### Ge (P4_32_12): determination of the biaxial strain in the (100) plane required for a specified extinction coefficient at 193 nm

We require the biaxial strain in the (100) plane that brings the extinction coefficient at 193 nm of Ge (P4_32_12) to 2.442 (tolerance 0.010). Runs were made with GPAW 26.7.0 at the PBEsol level. Only the settings -1.5, 0, +1.5 and +3 % are available for calculation.

Starting at 0 %, the value obtained is 2.498. The result exceeds the target, but one run cannot show the trend. A second run at +3 % gives 2.411. A straight line through the last two runs suggests +1.9 %. The nearest setting that can be used is +1.5 %, giving 2.460. The search ends without a match. Settings +1.5 % and +3 % are adjacent and bracket the target of 2.442, yet both fall outside tolerance. +1.5 % comes closest with 2.460, and linear interpolation places the target at roughly +2.1 %.

A complete record of the runs, in order of execution, is given in the table below.

| strain (%) | extinction coefficient at 193 nm |
|---|---|
| 0 | 2.498 |
| 3 | 2.411 |
| 1.5 | 2.460 |